This search targets a minimum direct gap of 4.71 eV (within 0.01 eV) for BN (single layer) by varying the biaxial strain in its plane. All runs use WC in FLEUR. Before these calculations, I relaxed the crystal structures with a different method, PBEsol. I could only run calculations at -1.5, -0.75, 0, +0.75 and +1.5 %, so the answer is restricted to these settings.

At 0 %, the first calculation yields 4.66 eV. The value so far falls short of the target. To find the right direction, I make a second run at −1.5 % and find 4.77 eV. A straight line through the last two runs reaches the target at about −0.68 %. The nearest available setting is −0.75 %, which gives 4.72 eV. The result agrees with 4.71 eV within the tolerance, which concluded the search. In total I made three runs.

The following table collects these runs in the order I made them.

| strain (%) | minimum direct gap (eV) |
|---|---|
| 0 | 4.66 |
| −1.5 | 4.77 |
| −0.75 | 4.72 |